The density of SiO2 (P3_221) depends on the share of Si replaced by Ti. Using PBE in VASP 6.6.1, we search for the setting that brings it to 2.40 g/cm³, within 0.01 g/cm³. Calculations can be carried out only at the following settings: 0, 33.3, 66.7 and 100 %.

We begin at 66.7 % and obtain 2.26 g/cm³. Too low so far. To find out which way the value moves, we try 100 % and obtain 2.19 g/cm³.

From the last two runs, a linear estimate gives about 0 %. The next run is made at 0 %, the setting closest to it, with the result 2.48 g/cm³. A linear estimate from the last two runs places the target near 28 %. We therefore run at 33.3 %, the closest setting available, and obtain 2.40 g/cm³. Since this is within the tolerance, the search is complete.